This search varies the pressure for K2CuAs (Cmcm) until its minimum optical phonon frequency comes within 1.00 cm⁻¹ of 62.63 cm⁻¹. Each run uses PBE in VASP 6.6.1. Runs are possible only at 0, 1.5, 3 and 4.5 GPa.

We start at 3 GPa and get 78.06 cm⁻¹. This exceeds the target, but one result cannot say which way to move. A second run at 1.5 GPa gives 70.64 cm⁻¹. By a straight line through the two latest runs, the target falls at about -0.1 GPa. The closest setting, 0 GPa, yields 62.25 cm⁻¹. That is within the tolerance. The search ends after three runs.